Finding the strain along [001] under uniaxial stress at which CsPbF3 (cubic perovskite) reaches a target mean nearest-neighbour distance

The goal is a mean nearest-neighbour distance of 2.5951 Å for CsPbF3 (cubic perovskite), within 0.0006 Å, by adjusting the strain along [001] under uniaxial stress. The runs below were done with PBEsol in GPAW. Only the following settings can be run: -1, -0.5, 0, +0.5 and +1 %.

Starting at 0 %, the calculation gives 2.6008 Å.

The value so far is too high. Since stretching a crystal usually moves its atoms apart, the next setting to try is -1 %, which gives 2.5902 Å.

Drawing a straight line through the last two points puts the target near -0.54 %. I used -0.5 %, the closest available setting, and got 2.5955 Å.

That falls within the tolerance around the target, which ends the search.